Calculations with PBE in VASP 6.6.1, carried out for one candidate at a time, are used to find which of 11 films that contain aluminium has an electron affinity of 3.620 eV within 0.040 eV. From earlier calculations, the candidates have the following values of band gap.

| candidate | crystal structure | film | band gap (eV) |
|---|---|---|---|
| Al3Sb2P(100) | I-4m2 | 8.5 Å | 0.68 |
| AlGaInP3(010) | Cm | 8.0 Å | 1.44 |
| Al2Ga2InSb5(100) | Imm2 | 4.5 Å | 1.15 |
| AlAuC2N4(010) | C2/m | 4.8 Å | 2.59 |
| YAl3N4(100) | C2/m | 14.8 Å | 1.17 |
| AlInSbAs(110) | P222_1 | 4.4 Å | 1.28 |
| AlGa2As3(100) | Imm2 | 4.1 Å | 1.71 |
| AlGa2As2N(010) | Imm2 | 7.7 Å | 0.16 |
| Al3AsN2(100) | – | 10 Å, As at the surface | 1.34 |
| NbAlO4(001) | C2/m | 6.2 Å | 3.66 |
| GaAlSb2(11-20) | P3m1 | 6.6 Å | 0.48 |

Earlier results for films that contain aluminium show that those with a larger band gap mostly have a smaller electron affinity. This trend guides the choice of candidates.

AlGaInP3(010) is taken first and gives 4.027 eV. Since the result is too high, AlGa2As3(100) is chosen next for its larger band gap (1.71 eV). Its calculation yields 3.646 eV. This crystal is therefore the one sought, and the search ends.